We seek the pressure at which HfMoN2 (P-6m2) has a maximum zone-centre phonon frequency without LO shift of 459.5 cm⁻¹, to within 2.0 cm⁻¹, and we use MACE-MPA-0 in MACE to find it. The calculations cover only the settings 0, 3, 6, 9 and 12 GPa.

The first run, at 0 GPa, gives 436.8 cm⁻¹. With the first run at the outermost setting and its value too low, all remaining settings lie on a single side. The calculation therefore continues with 6 GPa, which yields 459.6 cm⁻¹. The value falls within the tolerance, which concludes the search.